The aim is a band gap of 0.619 eV for SnSeS (P3m1), within 0.008 eV, by changing the biaxial strain in the (0001) plane. Each setting was calculated with PBE+D3, using PySCF. The structures were not relaxed with the same method. That step had been done with PBE+D3(BJ) beforehand. Since the calculations can only be done at -0.5, 0, +0.5 and +1 %, the question really comes down to which of these settings gets closest.

At 0 %, the starting point, the result is 0.681 eV.

Too high so far. To see which way the value moves, a second run was made at −0.5 %, with the result 0.721 eV.

The last two points, joined by a straight line, hit the target at about +0.78 %. The nearest setting to that is +1 %, which comes out at 0.600 eV.

With the target somewhere between 0 % and +1 %, the obvious next setting is +0.5 %. The result is 0.641 eV.

No setting hits the target. The results for +0.5 % and +1 %, which are neighbours in the range, bracket 0.619 eV, but neither is within the tolerance. The closer of the two is +1 %, at 0.600 eV. A straight line between them reaches 0.619 eV at about +0.77 %.